The biaxial strain in the (100) plane at which the density of NbAlRu2 (P4/mmm) reaches 9.34 g/cm³, within 0.01 g/cm³, is sought by calculations with r2SCAN in VASP. Calculations can be carried out at -1.5, -1, -0.5 and 0 % and at no other settings.

The initial calculation is performed at 0 % and yields 9.16 g/cm³. Because stretching a crystal usually lowers its density, and the value so far is too low, the search was moved to −1 %. A value of 9.28 g/cm³ was found.

A linear estimate from the last two runs places the target at about −1.50 %. The run is made at −1.5 %, the nearest available setting, and gives 9.34 g/cm³. The tolerance is met, and the search is concluded after three runs.